MnAl2Co (P4/mmm): steering its mean nearest-neighbour distance with the biaxial strain in the (110) plane

Calculations with MACE-MPA-0 in MACE are used to find the biaxial strain in the (110) plane at which the mean nearest-neighbour distance of MnAl2Co (P4/mmm) comes to 2.521 Å, within 0.002 Å. The available runs cover -2.4, -1.2, 0, +1.2 and +2.4 % and nothing in between.

The search opens at 0 %, where the result is 2.511 Å. So far the result is too low, and stretching a crystal usually moves its atoms apart. That points the search toward +2.4 %, where the value becomes 2.533 Å. A linear estimate from the last two results points to about +1.1 %. We run the nearest available setting, +1.2 %, and get 2.521 Å. This result falls inside the tolerance, and the search stops here.